I looked for the biaxial strain in the (110) plane that gives RbZnF3 (cubic perovskite) a mean nearest-neighbour distance of 2.2241 Å, allowing 0.0003 Å either way. The calculations use PET-OMAD-S in UPET 0.3.1. The available runs cover -1, 0, +1 and +2 % and nothing in between.

The run at +1 % comes out at 2.2248 Å.

At this point the value was too high, and it is known that stretching a crystal usually moves its atoms apart. Following that, I tried 0 %, which gave 2.2240 Å.

With 2.2240 Å at 0 %, the target is met after two runs.